## Search over pressure for a target lattice parameter c in WMoTe4 (Cm)

The question is at which pressure the lattice parameter c of WMoTe4 (Cm) reaches 6.076 Å, within 0.005 Å. Calculations with PBE+D3(BJ) in VASP answer it. Runs are available only at 0, 1, 2, 3 and 4 GPa.

The first setting is 4 GPa. It gives 5.983 Å. So far the result is too low. Because pressure usually shortens the lattice parameters, the search moved to 2 GPa. That run gave 6.027 Å. From a straight line through the last two runs, the target lies at about -0.2 GPa. At 0 GPa, the nearest setting, the result is 6.077 Å. No further runs are needed. The tolerance is met.